Among 10 crystals of space group P-42m, the question is which has a mean nearest-neighbour distance of 2.60 Å, within 0.03 Å. To answer it, candidates are calculated in turn with PET-MAD-S 1.6 in UPET 0.3.1. The mean atomic mass of each candidate is already known and is listed in the table below.

| candidate | mean atomic mass (u) |
|---|---|
| GeSnPb6 | 179.32 |
| ScAlGa2N4 | 33.43 |
| Y2TiAlN4 | 38.59 |
| TiSi2Ge4Sn | 64.16 |
| YTi2AlN4 | 33.46 |
| Al4Sb2AsP | 57.17 |
| Si14GeC | 29.86 |
| AlGaIn2As4 | 78.25 |
| NaLi2TiCuSe4 | 51.57 |
| Mg5Cd3S8 | 44.70 |

For crystals of space group P-42m, previous results suggest a simple guide: where the mean atomic mass is higher, the mean nearest-neighbour distance is mostly larger as well. The candidates are picked with this in mind. The first candidate is GeSnPb6, with a mean nearest-neighbour distance of 2.85 Å. Because this is too high, we try TiSi2Ge4Sn, which has a lower mean atomic mass (64.16 u), and obtain 2.46 Å. Because this is too low, we try AlGaIn2As4, which has a higher mean atomic mass (78.25 u), and obtain 2.51 Å. After three runs, the search ends without a match. The results so far and the rule that guided the search place the wanted crystal at a mean atomic mass between 78.25 u and 179.32 u, yet none of the untried candidates falls in that range. The closest result was that of AlGaIn2As4, at 2.51 Å.